# Selection of a crystal with a given mean nearest-neighbour distance from crystals that contain bismuth

It is to be determined which of 10 crystals that contain bismuth reaches a mean nearest-neighbour distance of 3.08 Å, with a tolerance of 0.02 Å. The calculations are run one candidate at a time in CP2K, with PBE+D3(BJ). For each candidate, the mean atomic mass is known beforehand. These values are listed here.

```
candidate    structure  mean atomic mass (u)
BiSbTe2Se         P2/m                 133.0
Ba3BiN           Pm-3m                 127.0
GaBiTeSe2          R3m                 112.8
Bi2Sb2Se3S3        R3m                  99.5
BiSe3              R3m                 111.5
CsBiO2            R-3m                  93.5
BaBiO3            C2/m                  78.9
BiSbTe3            R3m                 142.7
Bi4Te3S3           R3m                 131.5
In2BiSb            R3m                 140.1
```

For crystals that contain bismuth, earlier results indicate that the mean nearest-neighbour distance is mostly larger when the mean atomic mass is higher. This trend was applied when selecting candidates.

For BaBiO3, the first candidate, a mean nearest-neighbour distance of 2.30 Å is calculated. With the result below the target, BiSbTe3 is calculated next, as its mean atomic mass of 142.7 u is higher. This yields 3.08 Å. With this, the sought crystal is found, and no further candidates were calculated.